Searching crystals that contain tungsten for a target volume per atom

Target: a volume per atom of 24.0 Å³, within 0.4 Å³. Candidates: 14 crystals that contain tungsten. Method: rev-vdW-DF2 in VASP, one candidate per run.

For guidance, the mean atomic mass of each candidate is given here.

| candidate | mean atomic mass (u) |
|---|---|
| WMoO6 (Pm) | 47.0 |
| WPCl (P-6m2) | 83.4 |
| WMoBr2N2 (P-6m2) | 77.9 |
| Ta3WTe6Se2 (P3m1) | 137.5 |
| PtW3Se3S5 (P3m1) | 95.3 |
| WMo3Te2Se6 (P3m1) | 100.1 |
| Ta2W2Te5Se3 (P3m1) | 133.7 |
| WGe2 (I4/mmm) | 109.7 |
| NbWP2Cl2 (P-6m2) | 68.3 |
| W3MoTe4Se4 (Cm) | 122.8 |
| ZrW2O8 (P-3m1) | 53.4 |
| Zr2W2Te5Se3 (P3m1) | 118.8 |
| W2Mo2Te6SeS (Pm) | 119.7 |
| WMo3Se2S6 (Imm2) | 68.5 |

In earlier results for crystals that contain tungsten, those with a higher mean atomic mass mostly have a larger volume per atom. The choice of candidate follows this trend.

For WGe2, the first candidate, the volume per atom comes out as 15.3 Å³. Since the result lies below the target, Ta3WTe6Se2 comes next, with a higher mean atomic mass of 137.5 u. Its value is 25.3 Å³. A linear estimate gives a mean atomic mass of about 133.9 u for the target. Among those left, Ta2W2Te5Se3 with 133.7 u is closest, and its value is 24.3 Å³. The search ends here. This crystal meets the target of 24.0 Å³.